## Finding a crystal with the right change in volume per atom among phosphorus-doped crystals

Among 11 phosphorus-doped crystals, we are looking for one with a change in volume per atom of -2.20 %, within 0.06 %. We compute the change in volume per atom for one crystal after another, using LDA in CP2K. Each candidate's distance to the site's neighbours is already known from earlier calculations, and the table collects them:

| candidate | crystal structure | defect | mean distance to neighbours (Å) |
|---|---|---|---|
| Ge2Bi2Te5 | P-3m1 | P-doped, cell of 36 atoms | 2.82 |
| Si6GeSn | P-42m | P-doped, cell of 32 atoms | 2.33 |
| AlAs | zinc blende | P-doped, cell of 54 atoms | 2.50 |
| Si5Ge2 | Imm2 | P-doped, cell of 28 atoms | 2.32 |
| Ge2SnTe2Se | P3m1 | P-doped, cell of 24 atoms | 2.70 |
| Si7Ge | P-42m | P-doped, +2.4% biaxial strain in the (001) plane, cell of 32 atoms | 2.36 |
| Si2GeC3 | P3m1 | P-doped, cell of 24 atoms | 1.88 |
| Sb4Te5Se | R3m | P-doped, cell of 40 atoms | 2.69 |
| Mo2Se3S | P3m1 | P-doped, cell of 24 atoms | 2.40 |
| As2Te3 | C2/m | P-doped, cell of 30 atoms | 2.76 |
| BiSb3Te5Se | R3m | P-doped, cell of 30 atoms | 2.64 |

Earlier results for phosphorus-doped crystals show that those with a larger distance to the site's neighbours mostly have a smaller change in volume per atom, and we use this to guide the choice. Our first choice is P-doped Sb4Te5Se, and we get -1.21 %. The result exceeds the target. The next choice, P-doped Ge2Bi2Te5, has a larger distance to the site's neighbours of 2.82 Å and gives -2.16 %. This is the crystal we were looking for, so the search ends here.